**Searching crystals of three elements for a given mean nearest-neighbour distance**

Among 11 crystals of three elements, one is sought whose mean nearest-neighbour distance is 2.4805 Å, within 0.0300 Å. Each candidate is calculated in turn, using PET-OMat-S+D3(BJ) in UPET.

For each candidate, the known mean atomic mass is listed below.

```
candidate     structure  mean atomic mass (u)
LiZnAs     half-Heusler                  49.1
Sc5Ga2N7           R-3m                  33.0
Ge3Sn3N8             R3                  49.0
Ga3InS4            P3m1                  56.5
Zr3Se2S4           C2/m                  62.2
Bi6TeSe5           P3m1                 148.0
YTaO4              P2/c                  55.6
MgZnTe2          Pmn2_1                  86.2
Al3AsP2          Pmn2_1                  36.3
ZrPtSe4            P2/m                 100.4
Zr2Br5Cl3            P1                  68.8
```

For crystals of three elements, a higher mean atomic mass mostly goes with a larger mean nearest-neighbour distance. The search uses this as a guide.

The search starts with Sc5Ga2N7. It gives 2.1979 Å. This falls short of the target. The next crystal, Zr2Br5Cl3, has a higher mean atomic mass of 68.8 u. Its result is 2.4892 Å. The search ends with Zr2Br5Cl3. Its value, 2.4892 Å, lies within the tolerance. It took two runs.